Target: a density of 7.8 g/cm³, within 0.1 g/cm³, among 13 crystals that contain selenium. Candidates are run one by one with SevenNet-0 in SevenNet 0.13.0. The candidates and their known mean atomic masses:

\begin{tabular}{lr}
\hline
candidate & mean atomic mass (u) \\
\hline
LaAlSe3 (R3c) & 80.56 \\
MgZnSiSe4 (C2/m) & 61.95 \\
HgSe (wurtzite) & 139.78 \\
Pb2TeSe (P4/mmm) & 155.24 \\
SnSe (rock salt) & 98.84 \\
AgBiSe2 (R-3m) & 118.70 \\
Mg6TeSeS4 (P3m1) & 40.05 \\
ZnAl2Se4 (spinel) & 62.18 \\
SnPb4Se5 (I4/mmm) & 134.24 \\
ScInSe2 (R3m) & 79.43 \\
Cd2SnTeSe2 (P3m1) & 104.85 \\
Cd2PbTe2Se (Imm2) & 127.70 \\
Cu2HgSnSe4 (I-42m) & 95.28 \\
\hline
\end{tabular}

Earlier results show a pattern for crystals that contain selenium. Those with a higher mean atomic mass mostly also have a higher density, which guides the next pick. First: ZnAl2Se4, with a density of 4.7 g/cm³. Too low. Next comes Cd2PbTe2Se, with a higher mean atomic mass of 127.70 u, giving 5.6 g/cm³. Below the target. A higher mean atomic mass is tried with Pb2TeSe (155.24 u), which gives 7.8 g/cm³. The match to 7.8 g/cm³ identifies this crystal as the one sought. Three runs were made in all.